The question is which biaxial strain in its plane brings the minimum direct gap of PtSn2Se5S (single layer) to 2.60 eV within 0.01 eV. It is answered by runs with PBE0@PBE in GPAW 26.7.0. The structures were relaxed with PBEsol before these calculations. The available settings are limited to 0, +1.5, +3 and +4.5 %.

At +1.5 %, the first calculation gives 2.63 eV. This is too high. One run does not show which way to go, so a second run follows at +4.5 %. It gives 2.72 eV. Joined by a straight line, the last two runs reach the target at about +0.5 %. So the next run is at 0 %, the nearest setting available. It gives 2.56 eV. The results for 0 % and +1.5 % lie on either side of 2.60 eV. These are neighbouring settings. Neither falls within the tolerance. The closer result comes from +1.5 %: 2.63 eV. A straight line between them would reach 2.60 eV near +0.9 %.